We look for a crystal with a work function of 4.149 eV, within 0.060 eV. There are 10 films that contain silicon to choose from. Each candidate is calculated on its own, with PBEsol in the unnamed code.

Here is the mean nearest-neighbour distance for each candidate, taken from earlier calculations.

| candidate | crystal structure | film | mean nearest-neighbour distance (Å) |
|---|---|---|---|
| HfPtSi(001) | Pnma | 11.2 Å | 2.5384 |
| TiPtSi(010) | Pnma | 3.8 Å | 2.4941 |
| PdSi(001) | – | 12 Å, Si at the surface | 2.4183 |
| VW2Si6(010) | C2/m | 4.5 Å | 2.5044 |
| La2SiC3(001) | – | 13 Å, Si at the surface | 1.8768 |
| Ni4PtSi5(001) | – | 14 Å, Pt at the surface | 2.2763 |
| Si3C(11-20) | R3m | 4.9 Å | 1.9772 |
| MnAl2Si(10-10) | P6_3/mmc | 3.4 Å | 2.2273 |
| Zr2SiGe(010) | Pmn2_1 | 7.0 Å | 2.5889 |
| Ti2PtIrSi4(100) | – | 8 Å, Pt at the surface | 2.4678 |

Earlier results for films that contain silicon show a pattern. Those with a larger mean nearest-neighbour distance mostly have a smaller work function. This guides our choice.

The search begins with Ti2PtIrSi4(100), which gives 4.487 eV. This is too high. So we pick a crystal with a larger mean nearest-neighbour distance: HfPtSi(001), with 2.5384 Å. It gives 4.174 eV. This is the crystal we were looking for.